### Determination of the biaxial strain in the (111) plane at which BN (zinc blende) reaches a specified in-plane stress

The following runs, performed with LDA in GPAW, seek the biaxial strain in the (111) plane that brings the in-plane stress of BN (zinc blende) to 9.8 GPa, with a tolerance of 2.0 GPa. Calculations are available only at the following settings: -2, -1, +1 and +2 %.

The first run, at −1 %, gives −11.7 GPa. So far the result is too low. It is known that more stretching needs more tensile stress. The search therefore moves to +1 %, which yields 10.7 GPa. The deviation from the target is within the tolerance, and the search stops here. By interpolation between the results, the setting for exactly 9.8 GPa is estimated at about +0.92 %.